The question was which of 9 crystals that contain hafnium has a degree of spin polarisation near the Fermi level of 37.7 %, within 3.0 %. The degree of spin polarisation near the Fermi level was calculated with PBE in CP2K 2026.2, for one candidate at a time. The crystal structures had been relaxed with PBEsol before these calculations were made.

The following table lists the mean atomic mass of each candidate, as already known:

| candidate | structure | mean atomic mass (u) |
|---|---|---|
| HfCr4C5 | R-3m | 44.7 |
| CaHfFe2O6 | R32 | 42.6 |
| Hf2Nb2CrN5 | I4/mmm | 66.5 |
| Hf3Co3SiGe2 | P-62m | 98.4 |
| HfTiCrN3 | Imm2 | 53.4 |
| HfVO4 | I-4m2 | 48.9 |
| YHfFe4 | F-43m | 81.8 |
| HfVS4 | P-4m2 | 59.6 |
| ScHfFe4 | F-43m | 74.5 |

Among crystals that contain hafnium, earlier results indicate that the degree of spin polarisation near the Fermi level is mostly lower where the mean atomic mass is higher. This served as a guide in the search.

A value of 13.8 % was obtained for ScHfFe4, the first candidate. To bring the result up, Hf2Nb2CrN5 was taken next, as its mean atomic mass of 66.5 u is lower. It gave 16.1 %. Too low a result was obtained, and the next candidate, HfTiCrN3, was picked for its lower mean atomic mass of 53.4 u. Its result is 19.1 %. Too low, so the search moved to a lower mean atomic mass, choosing HfCr4C5 at 44.7 u. It gave 37.2 %. This lies within the tolerance, and the search was stopped after four runs, with this crystal as the result.